### Locating the pressure at which ZnTe (wurtzite) attains a target lattice parameter c

At which pressure does ZnTe (wurtzite) attain a lattice parameter c of 6.7901 Å (tolerance 0.0070 Å)? This is addressed with LDA calculations performed in GPAW. Calculations are available only at the following settings: 0, 1.5, 3 and 4.5 GPa.

The first setting, 0 GPa, yields 6.9392 Å.

The current value is too high. Since pressure usually shortens the lattice parameters, the next run uses 3 GPa and gives 6.8377 Å.

From a straight line through the last two runs, the target lies at about 4.4 GPa. The run at 4.5 GPa, the closest available setting, gives 6.7947 Å.

The setting 4.5 GPa yields 6.7947 Å, which satisfies the target of 6.7901 Å. Three runs were needed.